Our goal here: a minimum direct gap of 1.01 eV for Al8Sb4As3P (C2), within 0.01 eV, by choosing the right strain along [010] under uniaxial stress. All runs are done with PBEsol in Quantum ESPRESSO. Calculations are limited to this set: -1.5, -0.75, 0, +0.75 and +1.5 %.

Starting at +1.5 %, we obtain 1.23 eV. The first run, at the outermost setting, gave a value that is too high. With that, the search can only move in one direction. Next comes 0 %, with a result of 1.13 eV.

A straight line through the last two runs reaches the target at about -1.80 %. The nearest setting available is -1.5 %, which gives 1.00 eV. The result lies within the tolerance, which completes the search.

For reference, here are all of the runs in the order they were carried out.

```
strain (%),minimum direct gap (eV)
1.5,1.23
0,1.13
-1.5,1.00
```